Bulk modulus across crystals of four elements: a search for a target value

Among 9 crystals of four elements, we look for a bulk modulus of 40 GPa within 5 GPa, computing each candidate with optB88-vdW in SIESTA. Earlier calculations give the mean nearest-neighbour distance for every candidate, as the following table shows.

| candidate | mean nearest-neighbour distance (Å) |
|---|---|
| Cd3HgSeS3 (P3m1) | 2.5904 |
| Ba2TiPbO6 (Fm-3m) | 2.1988 |
| Ca2H2BrCl (P4mm) | 2.5247 |
| Sc2AsPO8 (I-4m2) | 1.7326 |
| Cs2AgBiBr6 (Fm-3m) | 3.0674 |
| ZnBeTeSe (P3m1) | 2.3602 |
| YScAlN3 (P3m1) | 2.2337 |
| Ba2ZrPbO6 (Fm-3m) | 2.2877 |
| K2SrSb2O7 (I4/mmm) | 2.1698 |

Among crystals of four elements, a larger mean nearest-neighbour distance has mostly gone together with a lower bulk modulus in earlier results, and the search makes use of this.

1. For YScAlN3, the first candidate, we obtain a bulk modulus of 191 GPa.
2. Since the result is too high, we go to a larger mean nearest-neighbour distance: Cs2AgBiBr6, at 3.0674 Å, gives 25 GPa.
3. Since the result is too low, we go to a smaller mean nearest-neighbour distance: Ca2H2BrCl, at 2.5247 Å, gives 39 GPa.

The value meets the target of 40 GPa within the tolerance, so this crystal is the one we want.